Which of 9 crystals that contain germanium comes to a band gap of 5.3 eV, give or take 0.1 eV? To find out, TASK calculations in GPAW are run for one candidate at a time. All structures were first relaxed with PBEsol, and the properties were then calculated on those geometries.

What is known beforehand is the mean atomic mass of each candidate, as given below.

\begin{tabular}{lr}
\hline
candidate & mean atomic mass (u) \\
\hline
Cs2GeI6 (Fm-3m) & 122.2 \\
GeAs2CO (Cc) & 50.1 \\
SiGe (zinc blende) & 50.4 \\
ZrGe3O8 (P2/m) & 36.4 \\
Cd2Ge2BiAs2P (C2) & 95.0 \\
Si2GeSnO8 (Pmmm) & 31.3 \\
Mg2SiGeO6 (Cm) & 24.5 \\
Si4GeSn (I-4m2) & 50.6 \\
SiGe (P6\_3/mmc) & 50.4 \\
\hline
\end{tabular}

For crystals that contain germanium, earlier calculations indicate that where the mean atomic mass is higher, the band gap is mostly smaller. This trend steers the search.

The calculation for Cs2GeI6, the first candidate, yields a band gap of 0.0 eV.

That is too low, so a crystal with a lower mean atomic mass is chosen next: Si2GeSnO8, whose mean atomic mass is 31.3 u. It gives 3.8 eV.

As the result is too low, the search moves to a lower mean atomic mass and takes Mg2SiGeO6 (24.5 u), which comes out at 5.3 eV.

This meets the target of 5.3 eV within the tolerance, so this crystal is the match, after three runs.